Calculations with PBE, done in Elk, are used to find the pressure at which the Fermi velocity of Cu (fcc) comes to 10.942 ×10⁵ m/s, within a tolerance of 0.005 ×10⁵ m/s. Before these calculations, all structures were relaxed with PBEsol. For reference, the available settings are 0, 1.5, 3, 4.5 and 6 GPa, and no others.

Starting at 4.5 GPa, the calculation gives 10.969 ×10⁵ m/s. Since the result is too high and the direction is not yet known, the next run is at 6 GPa. It yields 10.995 ×10⁵ m/s. A straight line through the last two runs reaches the target at about 2.9 GPa. The nearest available setting is 3 GPa, which gives 10.943 ×10⁵ m/s. With this, the target of 10.942 ×10⁵ m/s is reached within the tolerance, and no further runs are needed.

All runs described so far appear in the following table, in the order they were carried out.

```
pressure (GPa)  mean Fermi velocity (×10⁵ m/s)
4.5                                     10.969
6                                       10.995
3                                       10.943
```